**Searching films that contain selenium for a chosen ionisation energy**

Among 8 films that contain selenium, we looked for one with an ionisation energy of 5.549 eV, allowing 0.050 eV, and evaluated the candidates one by one with PBEsol in VASP.

The band gap of every candidate is available from earlier calculations and is collected here.

```
candidate,crystal structure,film,band gap (eV)
SnPb4Se5(11-20),R-3m,4.3 Å,1.3
ZnCd3Se2S2(11-20),R3m,4.1 Å,2.1
Zn4SeS3(11-20),P3m1,7.7 Å,2.5
Zn3Te2Se(11-20),P3m1,4.2 Å,2.4
BiSb3Te4Se2(010),Cm,8.4 Å,0.7
Pb2SeS(100),P4/nmm,8.6 Å,1.0
Zn2CdSe3(10-10),P6_3mc,3.5 Å,1.9
ZnHg4Se5(11-20),R3m,6.4 Å,0.9
```

For films that contain selenium, earlier results show a higher ionisation energy mostly where the band gap is larger, so this trend guides the search.

We started with Zn4SeS3(11-20), which gives 6.056 eV. The result exceeds the target, so the next choice was Zn2CdSe3(10-10), with its smaller band gap of 1.9 eV. It gives 5.564 eV. The target, 5.549 eV, is thus matched within the tolerance, and the search ends with this crystal after two runs.